Problem: from 10 crystals that contain oxygen, find a crystal with a minimum direct gap of 6.318 eV (tolerance 0.100 eV). The minimum direct gap is computed with G0W0@r2SCAN in VASP for one candidate at a time. All calculations used structures previously relaxed with HSE06. The mean atomic mass of each candidate is already known and listed below.

| candidate | mean atomic mass (u) |
|---|---|
| Na2InH4O4F (P4/nmm) | 20.7 |
| Ta2O5 (C2/c) | 63.1 |
| Na2InH4ClO4 (P4/nmm) | 22.0 |
| CdSnO3 (R-3) | 55.8 |
| HfTiO4 (I-4m2) | 48.4 |
| ScTaO4 (P2/c) | 48.3 |
| BaSrScBiO6 (R3) | 57.5 |
| Ca2HfO4 (I4/mmm) | 46.1 |
| Nb2MoO8 (Cmm2) | 37.3 |
| Na2BiSbO4 (C2) | 55.1 |

For crystals that contain oxygen, earlier results suggest that a higher mean atomic mass usually comes with a smaller minimum direct gap, so the choice follows that trend.

First, Nb2MoO8 is calculated, with a minimum direct gap of 3.114 eV. The result is below the target. The next candidate should have a lower mean atomic mass, and Na2InH4O4F (mean atomic mass 20.7 u) gives 6.308 eV. Its result lies within the tolerance, so this is the crystal that was looked for.